**The mean nearest-neighbour distance of PtSn4Te10 (P-3m1) as a function of pressure, and where it meets the target**

To see at which pressure PtSn4Te10 (P-3m1) attains a mean nearest-neighbour distance of 2.91 Å, within 0.01 Å, we run a sequence of calculations with rev-vdW-DF2 in VASP. It is worth stating the constraint explicitly: the only settings available for runs are 0, 2, 4, 6 and 8 GPa.

We begin at 0 GPa and obtain 2.98 Å. The value so far is too high. Since pressure usually brings the atoms closer together, the next setting should lie on the side this indicates, and so we take 4 GPa, which gives 2.93 Å. The straight line through the two most recent results crosses the target close to 5.6 GPa. So we run at 6 GPa, the nearest setting, and get 2.91 Å. With this the target of 2.91 Å is reached within the tolerance, and the search ends after three runs.